**Selecting among films that contain silicon by work function**

Which of 14 films that contain silicon has a work function of 3.756 eV, within 0.080 eV? To answer this, the candidates are calculated one at a time with PBE in GPAW. Earlier calculations give the mean nearest-neighbour distance for every candidate. They are listed below.

```
candidate,crystal structure,film,mean nearest-neighbour distance (Å)
ZrPtSi(010),Pnma,3.9 Å,2.5768
WSi2(100),I4/mmm,4.8 Å,2.5627
Sr2ZnPdSi6(010),Cm,6.6 Å,2.6202
CoNi2Si6(11-20),P-3m1,5.7 Å,2.3237
BaSi(001),Cmcm,6.2 Å,2.8823
HfSi(001),Pnma,10.5 Å,2.5700
NbNiSi(101),P4_2/mmc,13.2 Å,2.3695
VWSi4(100),C2/m,7.9 Å,2.5159
HfTiSi4(010),Amm2,3.6 Å,2.4400
W2SiGe3(010),Amm2,7.0 Å,2.5702
TiSiGe(001),C2/c,4.4 Å,2.5203
Si5C(11-20),P3m1,5.4 Å,2.1151
Li2CdSiGe2(11-20),R3m,6.5 Å,2.5743
SrSi(001),Cmcm,8.1 Å,2.8289
```

Among films that contain silicon, the mean nearest-neighbour distance and the work function mostly move in opposite directions. So a larger mean nearest-neighbour distance points to a smaller work function. This guides the next choice.

The search starts with TiSiGe(001). It gives 3.855 eV. The result is too high. The next candidate is HfSi(001), with a larger mean nearest-neighbour distance of 2.5700 Å. It gives 4.036 eV. This is further from the target than before, although the rule of thumb said otherwise. The case of HfSi(001) shows that the mean nearest-neighbour distance is not all that counts. The search goes on. We are above the target, so we move to Sr2ZnPdSi6(010), with a larger mean nearest-neighbour distance of 2.6202 Å. Its result is 3.708 eV. This crystal fits. Three runs were made in all.